The density of Nb5Si3 (P6_3/mcm) is to be brought to 7.149 g/cm³, within 0.010 g/cm³. The required biaxial strain in the (11-20) plane is found by runs with PBEsol, done in Quantum ESPRESSO. Runs are possible only at -3, -2, -1 and 0 %.

A first run at −1 % gives 7.246 g/cm³. The present value is too high. The side to search is set by a known relation: stretching a crystal usually lowers its density. Accordingly 0 % is used. It yields 7.156 g/cm³. This is within the tolerance, and the search ends.